The aim is to establish the biaxial strain in the (010) plane for which the mean nearest-neighbour distance of Mn2TeSe (Cm) lies within 0.001 Å of 2.501 Å. To this end, runs at several settings were made with PBEsol in VASP. The available settings are restricted to -2, -1, 0, +1 and +2 %, and no intermediate values can be computed.

At −2 %, the starting point, the result is 2.487 Å.

The value obtained so far is too low. Since stretching a crystal usually moves its atoms apart, the next run is made at 0 %, which gives 2.501 Å. It agrees with the target of 2.501 Å within the tolerance, which concludes the search.